**Adjusting share of S replaced by Se in ZrS2 (CdI2 type) until the volume per atom matches the target**

Goal: a volume per atom of 23.18 Å³ for ZrS2 (CdI2 type), within 0.10 Å³, by tuning the share of S replaced by Se. Calculations: PBE+D3(BJ) in the unnamed code. Runs are possible at 0, 25, 50, 75 and 100 % and at no other setting.

Run 1 at 25 %: 22.52 Å³.

The value is below the target. To find out which way to move, I ran 50 %, which gives 23.16 Å³. This is within tolerance, so the search ends after two runs.